Suppose we need ZnCd2Te3 (C2) with a maximum zone-centre vibration frequency of 267.2 cm⁻¹, within 9.0 cm⁻¹. Which share of Te replaced by S achieves this? Calculations with Stillinger-Weber in LAMMPS will tell. Calculations are available only at the following settings: 0, 16.7, 50, 83.3 and 100 %.

To start, we try 50 %, which gives 409.3 cm⁻¹. So far the value is above the target. A second point at 16.7 % gives 401.9 cm⁻¹. That step went the right way but not far enough, so the next run is at 0 %, further on. It gives 261.3 cm⁻¹. This is within the tolerance, so the search ends. By interpolation, the setting for exactly 267.2 cm⁻¹ is about 0.7 %.